**Finding the pressure that gives MgZnSe2 (R3m) a target lattice parameter c**

Here I determine, with r2SCAN calculations in VASP, the pressure at which MgZnSe2 (R3m) has a lattice parameter c of 19.60 Å within 0.03 Å. My calculations cover 0, 1.5, 3, 4.5 and 6 GPa and nothing else.

Starting at 4.5 GPa, I get 19.73 Å.

The last result was too high. Since pressure usually shortens the lattice parameters, the target lies toward 6 GPa, and that run gave 19.61 Å.

This result is within the tolerance, which ends the search after two runs.